**Finding a target density of states near the Fermi level among crystals of space group P4mm**

Among 11 crystals of space group P4mm, we want one whose density of states near the Fermi level is 0.74 states/eV per atom, within 0.03 states/eV per atom. The density of states near the Fermi level is calculated for each candidate in turn, with PBE in GPAW. The crystal structures had been relaxed beforehand with r2SCAN.

For reference, the known values of mean atomic mass are:

```
candidate  mean atomic mass (u)
TiCuRuW                   99.08
TiCuPtW                  122.58
TiCuRhW                   99.54
TiCuIrW                  121.87
WMoSi3Ge                  72.78
ZnPbSe2                  107.63
AlRhRuMo                  81.73
AlRhRuW                  103.70
TiPbSe3                   98.40
NbAlRhRu                  80.97
ZnPbS2                    84.17
```

Earlier results for crystals of space group P4mm show that a higher mean atomic mass mostly goes with a higher density of states near the Fermi level. We use that to guide the choice.

1. First up is AlRhRuW, with a density of states near the Fermi level of 0.61 states/eV per atom.
2. Since the value is too low, we try ZnPbSe2, which has a higher mean atomic mass of 107.63 u. Result: 0.24 states/eV per atom.
3. That went the wrong way. ZnPbSe2 does not follow the rule of thumb, which tells us mean atomic mass is not all that counts. On with the search. Since the value is too low, we try TiCuPtW, which has a higher mean atomic mass of 122.58 u. Result: 1.02 states/eV per atom.
4. A linear estimate from the last two points lands at about 117.21 u for mean atomic mass. The closest remaining candidate is TiCuIrW (121.87 u), which gives 0.73 states/eV per atom.

That matches the target of 0.74 states/eV per atom, and the search ends with this crystal.